### Finding the biaxial strain in the (100) plane at which Sc3In2N5 (Immm) reached a chosen density

In this example we wanted to know at which biaxial strain in the (100) plane the density of Sc3In2N5 (Immm) reached 5.873 g/cm³, within 0.020 g/cm³. We answered this with PBEsol calculations in VASP. We could only run calculations at -1.5, 0, +1.5 and +3 %, so we limited the search to these settings.

We began with a run at 0 %, which gave 6.130 g/cm³. At this point the value was too high. We knew that stretching a crystal usually lowers its density, so we chose +1.5 % as the next setting, on the side that this pointed to. It gave 5.995 g/cm³. Using a linear estimate from the last two runs, we expected the target at about +2.9 %. The run at +3 %, the nearest available setting, gave 5.861 g/cm³. This met the target of 5.873 g/cm³ within the tolerance, so we stopped.